Which of 8 crystals of space group Pmn2_1 has a formation energy of -1.34 eV/atom, within 0.05 eV/atom? The formation energy is calculated with r2SCAN in the unnamed code, one candidate at a time.

The table lists the mean nearest-neighbour distance of each candidate, as obtained in earlier calculations.

\begin{tabular}{lr}
\hline
candidate & mean nearest-neighbour distance (Å) \\
\hline
In2AsP & 2.5788 \\
Ti2NiPtSi2 & 2.4317 \\
SrSn2PbO6 & 2.1514 \\
GaInSb2 & 2.6955 \\
V2CoRhGe2 & 2.4087 \\
NiAg2Sn & 2.7590 \\
Li2ZnSiS4 & 2.2173 \\
PtIrSi2 & 2.3987 \\
\hline
\end{tabular}

In earlier results for crystals of space group Pmn2_1, the formation energy is mostly higher where the mean nearest-neighbour distance is larger. Candidates are chosen accordingly. GaInSb2 comes first and gives -0.22 eV/atom. To bring the value down, Li2ZnSiS4 with a smaller mean nearest-neighbour distance (2.2173 Å) is calculated next: -1.19 eV/atom. The last two results, joined by a straight line, reach the target at a mean nearest-neighbour distance of about 2.1434 Å. Of the remaining crystals, SrSn2PbO6 with 2.1514 Å is closest. It gives -2.03 eV/atom. Search ended without a match after three runs. From the results and the search rule, the wanted crystal should have a mean nearest-neighbour distance between 2.1514 Å and 2.2173 Å, but no untried candidate falls in that range. Closest result: Li2ZnSiS4, at -1.19 eV/atom.